We have 12 point defects in crystals that contain magnesium. We want one with a maximum gap near the Fermi level of 2.19 eV, give or take 0.20 eV. Each candidate is calculated separately with PBEsol in Quantum ESPRESSO. For each candidate, the change in volume per atom has been calculated before. These values are collected below.

| candidate | crystal structure | defect | change in volume (%) |
|---|---|---|---|
| Ba2MgB2O6 | R-3m | 25% Si | 2.35 |
| Cs2MgZnF6 | Fm-3m | Sb-doped, cell of 40 atoms | 5.40 |
| Mg2C3 | Pnnm | 16.7% O | 1.23 |
| Mg2TiO4 | Imma | N-doped, cell of 28 atoms | 1.02 |
| Mg3ZnSn2O8 | R-3m | Sb-doped, cell of 28 atoms | 0.87 |
| MgZnAl4O8 | F-43m | Cl-doped, cell of 28 atoms | 6.03 |
| Mg3B2O6 | Pnnm | 12.5% Hg | 4.86 |
| MgZn2CdO4 | Pm | 12.5% In | 2.37 |
| MgZn2O3 | P3m1 | Li-doped, cell of 36 atoms | -0.84 |
| MgAlInO4 | Imma | Ge-doped, cell of 28 atoms | 2.45 |
| Mg2SiO4 | P-3m1 | 25% Na | 4.47 |
| MgO | rock salt | 12.5% Bi | 15.29 |

Earlier results for point defects in crystals that contain magnesium show a trend. Those with a larger change in volume per atom mostly have a larger maximum gap near the Fermi level. We use this to guide our choice.

1. We start with MgO with 12.5% Bi. The calculation gives 2.81 eV.
2. The target is lower than this. We move to a crystal with a smaller change in volume per atom. That is Cl-doped MgZnAl4O8, at 6.03 %. The result is 3.92 eV.
3. With Cl-doped MgZnAl4O8, we got further from the target. The rule of thumb did not work here. Other things besides the change in volume per atom matter. The search goes on. Since the result is too high, a candidate with a smaller change in volume per atom is chosen. Mg2C3 with 16.7% O has a change in volume per atom of 1.23 % and gives 0.79 eV.
4. A linear estimate from the last two results places the target near a change in volume per atom of 3.38 %. The closest remaining candidate is Ge-doped MgAlInO4, at 2.45 %, giving 2.08 eV.

Here we have found the crystal we were looking for. No more candidates need checking.